Task: determine the biaxial strain in the (0001) plane for which the strain normal to the plane of WTe2 (P6_3/mmc) equals -0.79 % to within 0.08 %, using rev-vdW-DF2 calculations in VASP. Only -1.5, -0.75, +0.75 and +1.5 % may be used as settings for the runs.

A first calculation at -0.75 % yields 0.36 %.

So far the result is too high, and a crystal that is stretched in a plane usually gets thinner across it. This points to +0.75 %, where we obtain -0.37 %.

A straight line through the last two runs reaches the target at about +1.61 %. The nearest available setting is +1.5 %, which gives -0.75 %.

That lies within the tolerance, and the search is complete after three runs.

Below is a summary of every run, listed in the order in which it was done.

| strain (%) | normal strain (%) |
|---|---|
| -0.75 | 0.36 |
| 0.75 | -0.37 |
| 1.5 | -0.75 |